The question addressed here was at which share of Sn replaced by Ge the density of HfSn3O8 (P2/m) would equal 7.324 g/cm³ to within 0.020 g/cm³. It was answered with PBEsol calculations in VASP 6.6.1. The grid of settings comprised 0, 33.3, 66.7 and 100 % only.

At 66.7 %, the initial calculation yielded 7.270 g/cm³.

The result fell short of the target. With only one point available, the direction of change was unknown, and a further run at 33.3 % gave 7.392 g/cm³. No setting met the tolerance. The target of 7.324 g/cm³ lay between the results for 33.3 % and 66.7 %, which are neighbouring settings, but neither result was close enough. The closer one was 66.7 %, with 7.270 g/cm³. Linear interpolation between the two results placed the target at about 52 %.